Using VASP 6.6.1 with HSE06+D3(BJ), candidates from 11 crystals that contain silicon are calculated one by one until the band gap matches 6.65 eV within 0.20 eV. Before these calculations, the structures had been relaxed with another method, PBE.

Each candidate's mean atomic mass is given below. It does not need to be calculated:

| candidate | structure | mean atomic mass (u) |
|---|---|---|
| SiGeO4 | F-43m | 27 |
| Si2GeC3 | P3m1 | 27 |
| Zn2SiGeN4 | Pc | 36 |
| Mg2SiO4 | spinel | 20 |
| SiGeN2O | Cm | 29 |
| MgZnSi2N4 | Pc | 25 |
| Zn2SiSnN4 | Pc | 42 |
| Si3GeO8 | P-4m2 | 24 |
| Si3GeO8 | Cmmm | 24 |
| SiSe2 | I-42d | 62 |
| MgZn2Si3N6 | P31m | 27 |

For crystals that contain silicon, the mean atomic mass and the band gap mostly move in opposite directions in earlier results, with a higher mean atomic mass going with a smaller band gap. The choice below follows this.

Starting with Zn2SiSnN4, the result is 2.73 eV.

Too low. A lower mean atomic mass is needed, so Mg2SiO4 (20 u) is next, giving 6.62 eV.

Here the search ends, since this is the crystal we wanted.